Among 10 crystals that contain lithium, we seek a Fermi velocity of 14.110 ×10⁵ m/s, within 0.300 ×10⁵ m/s. Each trial is one PBE calculation in Elk. All crystal structures had first been relaxed with PBEsol.

For each candidate, the mean atomic mass is given:

| candidate | structure | mean atomic mass (u) |
|---|---|---|
| LiAl2Pd | Heusler | 41.8 |
| LiPb | CsCl type | 107.1 |
| LiGa2Pt | Heusler | 85.4 |
| LiMg | CsCl type | 15.6 |
| Ca2LiTl | Heusler | 72.9 |
| Li3Pb | Fm-3m | 57.0 |
| LiIn2Pt | Heusler | 107.9 |
| LiAl | Fd-3m | 17.0 |
| Li3Al | I4/mmm | 12.0 |
| Ca2LiIn | Heusler | 50.5 |

Use the trend found earlier for crystals that contain lithium: a higher mean atomic mass mostly means a higher Fermi velocity.

First, LiMg. Its Fermi velocity comes out as 9.232 ×10⁵ m/s. Since the value is too low, Ca2LiTl follows, its mean atomic mass being higher at 72.9 u. It yields 3.510 ×10⁵ m/s. The value for Ca2LiTl is further off than before, against the rule of thumb. Mean atomic mass is not all that matters, and the search continues. To bring the value up, we choose a higher mean atomic mass. LiPb has 107.1 u and gives 13.996 ×10⁵ m/s. This crystal meets the tolerance and ends the search.